This section searches for the strain along [100] under uniaxial stress that gives CdZnS2 (P-4m2) a maximum zone-centre phonon frequency without LO shift of 300.79 cm⁻¹, within 0.80 cm⁻¹, using PBE in CP2K 2026.2. The available settings are -4.5, -3, -1.5 and 0 %. Calculations at any other setting cannot be requested.

The first run, at 0 %, gives 291.83 cm⁻¹.
Since the first run already sat at one end of the range and fell short, the search can only continue in one direction. The next run uses −1.5 % and returns 295.33 cm⁻¹.
Fitting a straight line to the last two runs places the target at about −3.8 %. We take −4.5 %, the nearest available setting, which yields 302.51 cm⁻¹.
The target lies between the results at −4.5 % and −1.5 %, so the next run is at −3 %, between the two. It gives 298.59 cm⁻¹.
The search ends without a setting inside the tolerance. The target of 300.79 cm⁻¹ falls between the results of −4.5 % and −3 %, two neighbouring settings, but neither lands close enough. The better of them is −4.5 %, at 302.51 cm⁻¹. Linear interpolation between the two results gives about −3.8 % for the target.